# Finding the biaxial strain in the (100) plane that gives TiGeO4 (Cmmm) the wanted maximum zone-centre phonon frequency without LO shift

The question addressed here is at which biaxial strain in the (100) plane the maximum zone-centre phonon frequency without LO shift of TiGeO4 (Cmmm) reaches 770 cm⁻¹, within 4 cm⁻¹, and calculations with VASP at the PBE level are used to answer it. In practice this question can only be addressed at -2, -1, 0, +1 and +2 %, since these are the only settings at which runs are possible.

At +2 %, the initial calculation yields 737 cm⁻¹. A value that is too low at the very end of the range leaves only the settings on one side to be tried, and the search accordingly moved to 0 %, where the result was 772 cm⁻¹. This lies within the tolerance, and the search ended there. An interpolation between the runs places the exact value of 770 cm⁻¹ at about +0.11 %.